### Mean nearest-neighbour distance as a selection criterion for crystals that contain aluminium

From a set of 12 crystals that contain aluminium, a crystal with a mean nearest-neighbour distance of 3.220 Å is sought, with a tolerance of 0.020 Å. The mean nearest-neighbour distance is computed for one candidate at a time using PET-MAD-S 1.6 in UPET. The known values of mean atomic mass for the candidates are given below.

```
candidate       structure  mean atomic mass (u)
Al3Cu              I4/mmm                    36
AlAg                P-6m2                    67
AlTl3               P-6m2                   160
AlP              P4_2/mnm                    29
Al4B2As5N            P3m1                    43
AlCu                 Pmmn                    45
Al2AgAuS4             I-4                    61
Al4Bi2AsP              Pm                    79
AlGaIn4As6           P3m1                    84
AlCuPt2            P4/mmm                   120
Al3GaIn4Sb4As4        R3m                    87
Sc2AlIn3N6           Pmmm                    45
```

Among crystals that contain aluminium, a higher mean atomic mass has mostly been found together with a larger mean nearest-neighbour distance in earlier results, and the search is directed accordingly.

The first calculation is carried out for Al4Bi2AsP and yields a mean nearest-neighbour distance of 2.503 Å.

The value lies below the target. The search therefore moves to AlTl3, whose mean atomic mass of 160 u is higher, and obtains 3.207 Å.

With this result the search is complete after two runs. The crystal matches 3.220 Å within the tolerance.